## Searching over pressure for a target mean nearest-neighbour distance in Al6CuPt2 (P-3m1)

I looked for the pressure at which Al6CuPt2 (P-3m1) has a mean nearest-neighbour distance of 2.5104 Å, allowing 0.0020 Å either way, and used MACE-MPA-0 in MACE 0.3.16 for every run. Runs can be done at 0, 2, 4 and 6 GPa and at no other setting.

I began with a run at 6 GPa and got 2.4958 Å.

At this point the result was too low. It is known that pressure usually brings the atoms closer together, and that told me which side to search on. The next setting was 2 GPa, with a result of 2.5243 Å.

A linear estimate from the last two runs points to about 4.0 GPa. I used 4 GPa, the closest available setting, and it gave 2.5096 Å.

Since this lies within the tolerance, no further runs were needed. The search took three runs in total.